**Target band gap for Mg3Zn3Cd2S8 (Cmm2): search over share of Zn replaced by Be**

For Mg3Zn3Cd2S8 (Cmm2), the share of Zn replaced by Be is varied until the band gap comes to 2.8 eV within 0.1 eV. Runs use GPAW 26.7.0 with PBEsol. All calculations use structures relaxed earlier with r2SCAN. The available settings are 0, 33.3, 66.7 and 100 %. Runs at other settings are not possible.

Run 1 at 0 %: 2.0 eV. The first run was made at an end of the range, and its value falls short of the target. This leaves settings on one side only, and 66.7 %, run next, gives 2.5 eV. Since the last step fell short, the next run goes on to 100 % and gives 2.7 eV. The result lies within the tolerance of the target, and the search stops after three runs.

For reference, the runs described above are listed below in the order they were carried out.

| share replaced (%) | band gap (eV) |
|---|---|
| 0 | 2.0 |
| 66.7 | 2.5 |
| 100 | 2.7 |